### Target in-plane stress for CdSe (wurtzite): a search over biaxial strain in the (11-20) plane

Using PBE+D3(BJ) in CP2K, I look for the biaxial strain in the (11-20) plane at which CdSe (wurtzite) reaches an in-plane stress of 0.5 GPa, within 0.1 GPa. The settings I can compute are limited to -1.6, -0.8, +0.8 and +1.6 %.

I start at +1.6 % and obtain 1.1 GPa. My current result is too high, and more stretching needs more tensile stress. I therefore chose −0.8 % and obtained −0.5 GPa. The linear estimate from the last two runs is about +0.70 %. I run the closest setting, +0.8 %, and get 0.5 GPa. That is within the tolerance, so the search ends here.